The question now is at which biaxial strain in the (110) plane the mean nearest-neighbour distance of CdTe (zinc blende) reaches 2.8216 Å, to within 0.0009 Å. I answer it with r2SCAN+D4 calculations in VASP. For this question I work with the settings -1.5, -1, -0.5 and 0 % only, because those are the ones at which a run can be done.

At 0 % I obtain 2.8276 Å. I have a value that is too high. Because stretching a crystal usually moves its atoms apart, the next setting to try is −1 %, and it yields 2.8152 Å. From a straight line through the two latest points I estimate about −0.48 %. So I run at −0.5 %, the nearest setting available, and find 2.8213 Å. This is near enough to 2.8216 Å, and the search is finished.

For reference, here are all of these runs in the order I carried them out.

```
strain (%)  mean nearest-neighbour distance (Å)
0                                        2.8276
−1                                       2.8152
−0.5                                     2.8213
```